## Worked exercise: setting the volume per atom of FeNi (R-3m) through the biaxial strain in the (0001) plane

The exercise asked at which biaxial strain in the (0001) plane the volume per atom of FeNi (R-3m) reached 11.575 Å³, within 0.030 Å³. Calculations with MACE-MPA-0 in MACE 0.3.16 were used to answer it. Runs could be carried out only at -1.6, -0.8, 0, +0.8 and +1.6 %, so the search was restricted to these settings.

The first run, at 0 %, gave 11.430 Å³. At this stage the value was too low. It is known that stretching a crystal usually gives it more volume. The search therefore continued with +1.6 %, and the result was 11.690 Å³.

From the last two runs, a linear estimate put the target at about +0.89 %. The nearest setting we could use was +0.8 %. It gave 11.560 Å³. At +0.8 %, the value of 11.560 Å³ met the target, and three runs had been needed in all.